## Reaching a wanted mean nearest-neighbour distance in Al6CoPt3 (P3m1): a scan of the biaxial strain in the (0001) plane

Using SevenNet-0 in SevenNet, we search for the biaxial strain in the (0001) plane that gives Al6CoPt3 (P3m1) a mean nearest-neighbour distance of 2.4851 Å, within 0.0005 Å. The choice is limited to 0, +0.8, +1.6 and +2.4 %, because runs were possible only at these settings.

The search begins at +0.8 %, and the result there is 2.4908 Å. The value is too high. Since a single run does not show the direction, a second run follows at 0 %, giving 2.4952 Å.

From a straight line through the last two runs, the target should be reached near +1.84 %. The run at +1.6 %, the nearest available setting, gives 2.4875 Å. A straight line through the last two runs reaches the target at about +2.10 %. The nearest available setting is +2.4 %, which gives 2.4850 Å. With 2.4850 Å at +2.4 %, the target is met after four runs.